At what share of Ti replaced by Zr does the lattice parameter a of TiCoSb (half-Heusler) reach 5.950 Å, within 0.010 Å? We answer this with PET-OMat-S calculations in UPET. Calculations can only be run at the following settings: 0, 25, 50, 75 and 100 %.

The run at 0 % comes out at 5.892 Å. Starting from an extreme setting gave a value below the target. That leaves only the settings on one side, and 50 % comes next, at 6.003 Å. Drawing a straight line through the last two results suggests about 26 %. The nearest setting we can use is 25 %, giving 5.949 Å. That meets the tolerance, and the search finishes after three runs.